**Target lattice parameter c for NiCu7Ag2Pt2 (Pmmm): search over pressure**

This search targets a lattice parameter c of 11.1245 Å, within 0.0100 Å, for NiCu7Ag2Pt2 (Pmmm), varying the pressure. All runs use PBEsol in VASP. Calculations are available only at the following settings: 0, 4, 8, 12 and 16 GPa.

The search starts at 0 GPa, with a result of 11.2030 Å. It is known that pressure usually shortens the lattice parameters. As the value was too high, the search moved to 8 GPa, and the result was 11.0601 Å. The linear estimate from the last two runs is about 4.4 GPa. The run is made at 4 GPa, the nearest available setting, and gives 11.1274 Å. This is within the tolerance, and the search was stopped after three runs.